## Finding the pressure that sets the density of states near the Fermi level of ZnAl2GeC (P3m1)

The aim is to find the pressure at which ZnAl2GeC (P3m1) has a density of states near the Fermi level of 0.389 states/eV per atom within 0.006 states/eV per atom, using PBEsol calculations in GPAW 26.7.0. The structures had been relaxed with PBE before these calculations. Runs are available only at 0, 4, 8 and 16 GPa.

The first run, at 0 GPa, gives 0.404 states/eV per atom. The starting run, at the edge of the range, returned a value above the target. This leaves settings on a single side. The run with 4 GPa follows and yields 0.376 states/eV per atom. Between the adjacent settings 0 GPa and 4 GPa the result crosses 0.389 states/eV per atom, yet neither run is within the tolerance. Of the two, 4 GPa is closer, giving 0.376 states/eV per atom. A linear estimate puts the crossing at about 2.1 GPa.